For K4ZnAs2 (R-3m), the aim is a volume per atom of 36.8 Å³, within 0.1 Å³, by adjusting the biaxial strain in the (0001) plane. Each run is calculated with PBEsol in VASP. No settings other than -1, 0, +1 and +2 % were accessible to the calculations.

The first run, at 0 %, gives 35.6 Å³. The value so far is too low. Since stretching a crystal usually gives it more volume, the next setting is +1 %, which gives 36.2 Å³. Drawn through the last two runs, a straight line meets the target at about +2.0 %. The next run is at +2 %, the nearest setting, and gives 36.8 Å³. With this value inside the tolerance, no further runs are needed.